### Reaching a target ionisation energy in SrF2 (Pnma) by adjusting the thickness of a film with (001) faces

The question is at which thickness of a film with (001) faces the ionisation energy of SrF2 (Pnma) reaches 10.721 eV, within 0.070 eV. Calculations with PBE0@PBE in GPAW 26.7.0 are used to answer it. All calculations start from structures that had been relaxed with PBEsol. No settings other than 3.7, 7.4, 11.1 and 14.8 Å can be run.

A first run at 7.4 Å gives 9.718 eV.

The value so far falls short of the target. To find the direction, a second run is made at 14.8 Å, which gives 9.387 eV.

The last step went the wrong way. The next run is therefore at 3.7 Å, on the other side. It gives 10.751 eV.

The target of 10.721 eV is thus met within the tolerance. The search ends after three runs.